This entry records a search for the strain along [1-100] under uniaxial stress at which GaMo2C (P6_3/mmc) attains a volume per atom of 13.45 Å³ to within 0.01 Å³, using PET-OMat-S in UPET. Calculations for this entry are available only at -2.4, -1.6, -0.8 and 0 %.

Starting at -1.6 %, the calculation gives 13.35 Å³. Given that stretching a crystal usually gives it more volume, a result that is too low calls for a move toward -0.8 %. The run there gives 13.40 Å³.

A linear estimate from the last two results puts the target near 0.00 %, so the next run is at 0 %, the closest setting available, and gives 13.45 Å³. With this the result falls inside the tolerance, so no further runs are needed.

The following table gathers all of these runs in the order in which they were carried out.

```
strain (%)  volume per atom (Å³)
-1.6                       13.35
-0.8                       13.40
0                          13.45
```